The target is a formation energy of -0.38 eV/atom, with a tolerance of 0.05 eV/atom, and the candidates are 9 crystals of space group Cm that contain nitrogen. Their formation energy is calculated individually with PBE in VASP. For each candidate, the table below gives the volume per atom obtained in previous calculations.

```
candidate   volume per atom (Å³)
Al2In4P3N3                  18.8
TaNb5C2N4                   11.8
YScAl2N4                    11.2
Al2GaInN4                   12.1
AlGa4P2N3                   14.8
YSc2AlN4                    11.7
Sc3AlInN5                   11.3
ScAl4GaN6                   11.4
Ga4In2As5N                  23.2
```

Earlier results for crystals of space group Cm that contain nitrogen show that those with a larger volume per atom mostly have a higher formation energy. This guides the choice of the next candidate. The search begins with TaNb5C2N4. Its formation energy is -0.89 eV/atom. The result falls short of the target. The next candidate is therefore AlGa4P2N3, whose volume per atom is larger at 14.8 Å³. Its result is -0.37 eV/atom. With this result the search among the crystals is complete, after two runs.